We sought to identify which of 8 crystals of space group Amm2 has a mean nearest-neighbour distance of 1.7870 Å, to within 0.0300 Å, by calculating the mean nearest-neighbour distance of one candidate at a time with r2SCAN in VASP 6.6.1.

Below, the candidates are listed together with their previously known mean atomic mass.

| candidate | mean atomic mass (u) |
|---|---|
| Ba3ZrTi2O9 | 49.5 |
| Zr3HfTi2N6 | 52.7 |
| Zr2VW3Si3 | 96.6 |
| Pd2Pt4Ge3 | 134.6 |
| ZnCdGe4O10 | 39.3 |
| WMoO6 | 47.0 |
| Zr2TiTaSi8 | 53.0 |
| Al2In4B2SbAs7 | 73.8 |

In previous work on crystals of space group Amm2, crystals with a higher mean atomic mass were found for the most part to have a larger mean nearest-neighbour distance. This observation informed the order in which candidates were examined. The search started with Al2In4B2SbAs7, yielding 2.3478 Å. The result lies above the target. The next candidate, WMoO6, has a lower mean atomic mass (47.0 u) and gave 1.7801 Å. This crystal thus satisfies the target of 1.7870 Å and concludes the search.